This entry determines the biaxial strain in the (0001) plane at which La2MgIn9 (P-3m1) attains a density of states near the Fermi level of 0.437 states/eV per atom, within a tolerance of 0.005 states/eV per atom. The calculations use r2SCAN+rVV10 and were run in the unnamed plane-wave code. These calculations start from structures that had been relaxed with r2SCAN. Only the settings -3, -1.5, 0, +1.5 and +3 % are accessible to calculation.

Starting at 0 %, one obtains 0.459 states/eV per atom. This is too high. Since a single run does not show in which direction to proceed, a second run is made at +1.5 %. It gives 0.489 states/eV per atom. A straight line through the last two runs reaches the target at about -1.1 %. The nearest available setting is -1.5 %, which gives 0.436 states/eV per atom. This value lies within the tolerance, so no further runs are needed.